Using VASP 6.6.1 and PBE, a series of runs was performed on MnFe2Pt (Pmm2) to locate the strain along [010] under uniaxial stress at which its transverse strain equals 0.604 % within 0.100 %. Results can be obtained at -3, -1.5, +1.5 and +3 %, but not at intermediate or further settings.

A first calculation at -3 % gives a value of 1.334 %. So far the value is too high. It is known that a crystal that is stretched in one direction usually shrinks across it. The search therefore continues with +1.5 %, and the result is -0.523 %.

The last two runs, joined by a straight line, point to approximately -1.2 %. At -1.5 %, the closest available setting, the value is 0.645 %. The tolerance is satisfied with this run, which concludes the search after three runs.